We have 13 crystals of space group P-3m1 that contain oxygen. We want one with a minimum direct gap of 3.995 eV, give or take 0.060 eV. Each candidate is calculated separately with PBE in VASP 6.6.1.

For each candidate, the formation energy has been calculated before. These values are collected below.

```
candidate	formation energy (eV/atom)
La2YScO6	-3.1637
La2YSc3O9	-3.2615
Ba2Li2Mg2O5	-2.1333
Na2GaCoO4	-1.5547
TiSiO4	-2.8620
LaScO3	-3.3210
CsLi3O2	-1.4270
Ba3Nb2CdO9	-2.6911
AlGa3Cu4O8	-1.5030
ScAlAg2O4	-2.0761
ScGa2InO6	-2.1972
LuScO3	-3.5092
Ba2SrTi3O9	-3.1050
```

Earlier results for crystals of space group P-3m1 that contain oxygen show a trend. Those with a higher formation energy mostly have a smaller minimum direct gap. We use this to guide our choice. The first candidate is La2YSc3O9. Its minimum direct gap comes out as 2.712 eV. The value lies below the target. The next candidate should have a lower formation energy. LuScO3 has -3.5092 eV/atom, and it gives 3.984 eV. That is a match. The crystal meets the target of 3.995 eV, and the search ends after two runs.